### Choice of the biaxial strain in the (0001) plane for a given volume per atom of In8TeSe6S (R3m)

We search for the biaxial strain in the (0001) plane that brings the volume per atom of In8TeSe6S (R3m) to 28.6 Å³ ± 0.1 Å³. All runs use PET-OMat-S+D3(BJ) in UPET. The choice of setting is limited to -3, -2, -1 and 0 %.

The search begins at 0 %, which gives 29.7 Å³.
So far the value is too high. We know that stretching a crystal usually gives it more volume. The search therefore moves to -1 % and obtains 29.4 Å³.
A linear estimate from the last two runs puts the target near -3.7 %. We run at -3 %, the closest setting, and get 28.6 Å³.
This is within the tolerance, so the search ends.